# Finding the strain along [0001] under uniaxial stress that sets the effective hole mass of Li2NbBiO6 (R3)

This search looks for the strain along [0001] under uniaxial stress at which the effective hole mass of Li2NbBiO6 (R3) comes to 1.93 mₑ, within 0.01 mₑ. Each run uses LDA in VASP 6.6.1. Only the values -1, 0, +1 and +2 % can be sampled in the calculations.

The starting point is 0 %. It gives 1.99 mₑ. The result is above the target. A single run cannot show the direction, so the next run is at −1 %. It gives 2.03 mₑ. The step was in the wrong direction. Going the other way, to +2 %, gives 1.87 mₑ. The last two runs, joined by a straight line, point to about +0.9 %. At +1 %, the nearest available setting, the result is 1.93 mₑ. The result is within the tolerance, so the search stops. In total we made four runs.